To find the biaxial strain in the (001) plane at which NaBiS2 (I4_1/amd) has a density of 4.97 g/cm³ (within 0.01 g/cm³), I ran PET-OMat-S calculations in UPET 0.3.1. We can run the calculations at 0, +1, +2 and +3 % and at no other setting.

The first run, at +1 %, gives 5.04 g/cm³.

So far the value is too high. The next setting follows from the fact that stretching a crystal usually lowers its density, which points to +2 %. Its result is 4.97 g/cm³. That is within the tolerance, so the search stops here.